For SnSeS (P3m1), the number of layers was sought at which the band gap equalled 0.647 eV to within 0.020 eV. The runs used PBE+D3(BJ) in GPAW. Only the settings 1, 2, 3 and 4 layers were available for the runs.

A first calculation was made at 2 layers. The result was 0.813 eV. As the value exceeded the target and one run could not show the direction, a second run was made at 4 layers. It returned 0.442 eV.

The target lay between the results at 2 layers and 4 layers, so the next run was made at 3 layers, between the two. It gave 0.638 eV. The run at 3 layers gave 0.638 eV, which met the target of 0.647 eV. The search took three runs.

All runs were recorded in the following table in the sequence in which they were made.

| layers | band gap (eV) |
|---|---|
| 2 | 0.813 |
| 4 | 0.442 |
| 3 | 0.638 |